This search targets an in-plane stress of −2.149 GPa, within 0.200 GPa, for GaCdPd10As2 (Pmmm). The variable is the biaxial strain in the (100) plane, and PBEsol calculations in VASP 6.6.1 supply each value. Runs are available at -1, -0.5, +0.5 and +1 % and at no other settings.

Starting at +1 %, we find 1.840 GPa. The value so far is too high. Since more stretching needs more tensile stress, the search moves to −0.5 %, which gives −1.004 GPa.

From the last two runs, a linear estimate gives about −1.10 %. The nearest setting we can use is −1 %, which yields −2.098 GPa. With this result inside the tolerance, the search concludes.

The runs discussed above appear in order in the following table.

| strain (%) | in-plane stress (GPa) |
|---|---|
| 1 | 1.840 |
| −0.5 | −1.004 |
| −1 | −2.098 |